This search looks for the uniaxial strain along z at which the pressure of Mg2Ge (antifluorite) comes to 1.4 GPa, to within 0.1 GPa. PBEsol calculations, run in the unnamed plane-wave code. Only -3, -2.5, -2, -1.5, -1, -0.5, +0.5, +1, +1.5, +2, +2.5 and +3 % are open for calculation.

The first calculation, at +1.5 %, returns −0.8 GPa. Current result: too low. Because stretching a crystal lowers the pressure in it, −0.5 % is the setting to try next. The run gives 0.3 GPa. The last two runs put the target at about −2.50 % on a straight line. The closest setting, −2.5 %, gives 1.4 GPa. This result is close enough to 1.4 GPa, and the search ends.